The question addressed here is which of 10 crystals of space group P3m1 that contain selenium has a band gap of 0.4 eV, within 0.1 eV. The band gap is calculated for one candidate at a time with PBE+D3 in GPAW. Structural relaxation preceded these calculations and was performed with PBE+D3(BJ). The mean atomic mass of each candidate is already known and is listed in the following table.

| candidate | mean atomic mass (u) |
|---|---|
| Ga8Te2Se3S3 | 71.6 |
| GaIn3Se3S | 85.4 |
| Ga4TeSe3 | 80.4 |
| Ga2Tl2TeSe3 | 114.1 |
| Ga2In2Se3S | 79.8 |
| Ga4In4Se5S3 | 76.8 |
| Ga3InSe4 | 80.0 |
| Al4Se3S | 47.1 |
| AuBiSe2 | 141.0 |
| Ga3InSe3S | 74.1 |

In crystals of space group P3m1 that contain selenium, a higher mean atomic mass has usually been associated with a smaller band gap. This observation, limited to crystals of space group P3m1 that contain selenium, guides the order in which candidates are examined.

1. The first calculation concerns Ga3InSe3S and yields a band gap of 0.7 eV.
2. As the result is too high, GaIn3Se3S is chosen next, its mean atomic mass of 85.4 u being higher. It produces 0.4 eV.

With this value the search is complete, as this crystal meets the requirement.